## Screening crystals of space group Pm that contain selenium by density

The question now is which of 11 crystals of space group Pm that contain selenium has a density of 6.845 g/cm³, to within 0.080 g/cm³. I calculate the density with PBE+D3(BJ) in VASP, one candidate at a time. What I have to start with is the mean atomic mass of each candidate, listed below.

```
candidate      mean atomic mass (u)
HfSn3Se3S5                     77.7
Ta2Mo2Se3S5                    79.3
GeSnSeS3                       61.1
ScSb3Te4Se2                   107.9
TaMo3Se2S6                     68.3
ScBi2SbTe4Se2                 125.3
TaSnSe2S2                      87.0
Hf2W2SeS7                      85.7
W3MoTe2Se5S                   110.8
GaGeSnSb3Se8                   89.9
Sb8TeSe4S7                     82.1
```

For crystals of space group Pm that contain selenium, I know from earlier results that the density mostly rises with the mean atomic mass. Where I need a higher density, I pick a candidate whose mean atomic mass is higher.

I start with Sb8TeSe4S7, whose density comes out at 5.413 g/cm³.

The value falls short, so I look for a higher mean atomic mass and pick ScSb3Te4Se2, at 107.9 u. Its result is 6.182 g/cm³.

The result is too low. The next candidate should have a higher mean atomic mass, so I take ScBi2SbTe4Se2, with 125.3 u, and obtain 6.882 g/cm³.

With 6.882 g/cm³, ScBi2SbTe4Se2 meets the target. I needed three runs to get there.